At which biaxial strain in the (110) plane does the volume per atom of AgCl (rock salt) reach 19.928 Å³, within 0.030 Å³? Calculations with PBEsol in VASP answer this. Calculations are available only at the following settings: -3, -1.5, 0, +1.5 and +3 %.

A first run at +3 % yields 20.463 Å³.

The value so far is too high. Since stretching a crystal usually gives it more volume, the next setting should lie on the side this indicates, so we try 0 %. It gives 20.176 Å³.

From a straight line through the two most recent results, the target lies at about -2.6 %. So the next run is at -3 %, the nearest available setting. It gives 19.928 Å³.

That is close enough to 19.928 Å³, and the search stops after three runs.